### The elastic constant C12 of crystals that contain carbon: a search for a given value

Of 10 crystals that contain carbon, the aim was to identify one with an elastic constant C12 of 138.8 GPa, to within 4.0 GPa. The elastic constant C12 was obtained with PET-OMAD-S in UPET 0.3.1, candidate by candidate. For each candidate, the formation energy from earlier calculations is collected in the table below.

| candidate | structure | formation energy (eV/atom) |
|---|---|---|
| HfTaC | R3m | -0.6381 |
| LiGaC | half-Heusler | 0.1051 |
| Ba2Ag2TeC | P-6m2 | 0.0269 |
| Ta2VC3 | P-3m1 | -0.6142 |
| TaNbSiC | R3m | -0.5080 |
| TaGaGeC | R3m | 0.2851 |
| Ta3Al2Si2C3 | R3m | -0.3472 |
| Si4PbC5 | P3m1 | 0.2400 |
| Hf5CN4 | R-3m | -1.7859 |
| TlCN2 | P6_3/mmc | 0.3594 |

Earlier results for crystals that contain carbon showed that those with a higher formation energy mostly had a lower elastic constant C12, and this guided the choice of candidates. The search began with TaGaGeC, which gave 84.6 GPa. As the result lay below the target, TaNbSiC was taken next for its lower formation energy of -0.5080 eV/atom, and it gave 139.9 GPa. It was thus the crystal the search had aimed at, and no further candidates were examined.